The density of crystals of space group I-4m2: locating a target value

The task is to find, among 13 crystals of space group I-4m2, a crystal whose density is 9.51 g/cm³. A deviation of 0.30 g/cm³ is allowed. The calculations use PET-OMat-S in UPET 0.3.1, one crystal after another.

The table lists the known mean atomic mass of each candidate.

| candidate | mean atomic mass (u) |
|---|---|
| Cd2HgS3 | 87 |
| Si6PbC7 | 33 |
| LaGaAs | 95 |
| SiSn | 73 |
| MnFePt2 | 125 |
| Ni4CuAgSnSb | 81 |
| Ge4C | 61 |
| WMoC | 97 |
| CsGa3 | 86 |
| Hg3TeS2 | 132 |
| Mg2CdO3 | 35 |
| Al3BiSb2 | 89 |
| TiNbO4 | 34 |

What do earlier results tell us? For crystals of space group I-4m2, the density is mostly higher when the mean atomic mass is higher. We pick candidates with this in mind.

For MnFePt2, the first candidate, we get 14.39 g/cm³. We are too high. A crystal with a lower mean atomic mass should help. Ni4CuAgSnSb has 81 u and gives 9.54 g/cm³. So this is the crystal we wanted. The search took two runs.